The candidates are 11 crystals that contain lithium, and the target is a maximum zone-centre phonon frequency without LO shift of 336.6 cm⁻¹, within 20.0 cm⁻¹. Calculations with PET-MAD-S 1.6 in UPET 0.3.1 treat them one at a time. The table below lists the mean nearest-neighbour distance of every candidate, taken from earlier calculations.

```
candidate          mean nearest-neighbour distance (Å)
Li2HgSn (F-43m)                                 2.9346
Li3Ag (Fm-3m)                                   2.7790
Li4AsF (R-3m)                                   2.1591
LiBiTe2 (R3m)                                   2.8357
Li2NbSbO6 (R-3)                                 1.9637
LiInAsCl (P-6m2)                                2.5286
Li3Sb (P6_3/mmc)                                2.6965
Ca4Li2ZnCd (R-3m)                               3.2635
LiIn2Rh (Heusler)                               2.7964
Li2WSiO6 (P4/m)                                 1.9082
LiBeAs (P6_3/mmc)                               2.4149
```

Within crystals that contain lithium, those with a larger mean nearest-neighbour distance have mostly shown a lower maximum zone-centre phonon frequency without LO shift in earlier results, and the selection follows this rule.

Calculation starts with Li3Sb, whose maximum zone-centre phonon frequency without LO shift comes out at 425.3 cm⁻¹. Since the result exceeds the target, the next choice is LiBiTe2, whose mean nearest-neighbour distance of 2.8357 Å is larger. It yields 264.4 cm⁻¹. A straight line through the last two results puts the target at a mean nearest-neighbour distance of about 2.7732 Å. Of the remaining candidates, Li3Ag comes nearest with 2.7790 Å and gives 352.6 cm⁻¹. This is the crystal that matches 336.6 cm⁻¹, found after three runs.